### Finding the strain along [110] under uniaxial stress that gives TaCo6W (P4/mmm) a chosen mean nearest-neighbour distance

The question is which strain along [110] under uniaxial stress brings the mean nearest-neighbour distance of TaCo6W (P4/mmm) to 2.5568 Å, within 0.0060 Å. Runs with EAM in LAMMPS 22 Jul 2025 are used to find it. Runs could be carried out at -3.6, -2.4, -1.2 and 0 % and at no other setting.

The initial setting is −3.6 %. It gives 2.5140 Å. The value obtained so far was too low. It is known that stretching a crystal usually moves its atoms apart. The next run therefore used −2.4 %, on the side this points to. It gave 2.5453 Å.

A larger step in the same direction is needed. The run at −1.2 % gives 2.5766 Å. No available setting gives a result within the tolerance. The target of 2.5568 Å is bracketed by the neighbouring settings −2.4 % and −1.2 %. Of these, −2.4 % comes closest, with 2.5453 Å. A straight line through the two results meets the target at roughly −2.0 %.